Calculations with rev-vdW-DF2 in VASP are used to determine the biaxial strain in the (0001) plane at which ZrMoSe4 (P-6m2) has a density of 5.96 g/cm³, within 0.02 g/cm³. Runs can be carried out at -2, -1, 0, +1 and +2 %, and at no other settings.

A first calculation is made at 0 % and gives 6.12 g/cm³. As the result is too high and stretching a crystal usually lowers its density, the search moves to +1 %. That run gives 6.03 g/cm³. The last two runs, joined by a straight line, point to roughly +1.8 %. Since +2 % is the nearest setting available, it is calculated next and gives 5.95 g/cm³. This lies within the tolerance, and the search ends.